For AlCu7 (R-3m), the biaxial strain in the (11-20) plane is changed until the mean nearest-neighbour distance is 2.511 Å, within 0.003 Å. All runs are done with PET-MAD-S 1.6 in UPET. Only the values -2.4, -1.6, -0.8 and 0 % can be sampled in the calculations.

At -1.6 %, the first run gives 2.493 Å. The value so far is too low. We know that stretching a crystal usually moves its atoms apart. The next run therefore used 0 %. It gave 2.533 Å. From a straight line through the last two points, the target lies at about -0.88 %. The run at -0.8 % gives 2.513 Å. The result is within the tolerance, so the search stops. In total we made three runs.